The question here concerns HfO2 (P4_2/nmc): what biaxial strain in the (001) plane brings its mean nearest-neighbour distance to 2.071 Å, give or take 0.001 Å? Calculations with SevenNet-l3i5, carried out in SevenNet 0.13.0, provide the answer. For this question we are restricted to runs at -1.6, -0.8, 0, +0.8 and +1.6 %.

At +1.6 %, the initial run gives a value of 2.078 Å. The result up to this point is too high. It is known that stretching a crystal usually moves its atoms apart, so the setting has to be shifted accordingly, and with 0 % the calculation gives 2.063 Å. From the last two points, a straight line hits the target at about +0.85 %. Running at +0.8 %, as close as the settings allow, yields 2.071 Å. The result is close enough to the target value of 2.071 Å to fall within the tolerance, and the search is complete after three runs.